## Al3SbAs2 (Imm2): finding the strain along [010] under uniaxial stress that gives the wanted mean nearest-neighbour distance

Here we look for a strain along [010] under uniaxial stress that brings the mean nearest-neighbour distance of Al3SbAs2 (Imm2) to 2.5137 Å. The tolerance is 0.0008 Å. The runs use MACE-MPA-0 in MACE. Pick from -1, 0, +1 and +2 %. Those are the only settings we can run.

The first run, at 0 %, gives 2.5032 Å. With the value too low, we look to what we know: stretching a crystal usually moves its atoms apart. This points to +1 %, which gives 2.5085 Å. A straight line through the last two runs reaches the target at about +2.0 %. The nearest available setting is +2 %. It gives 2.5141 Å. Good, that is within the tolerance. No more runs are needed.